AlInAsP (R3m): finding the biaxial strain in the (0001) plane that gives a target density

The aim is to find the biaxial strain in the (0001) plane at which the density of AlInAsP (R3m) reaches 4.301 g/cm³, within 0.005 g/cm³. Calculations with PBEsol in VASP are used to answer this. Only the settings -1.5, -1, -0.5 and 0 % were available for the runs.

A first calculation at -1 % returns 4.332 g/cm³.

At this point the result is too high. It is known that stretching a crystal usually lowers its density. This points the search toward -0.5 %, where the value is 4.301 g/cm³.

That value is close enough to the target of 4.301 g/cm³, and no further runs are needed.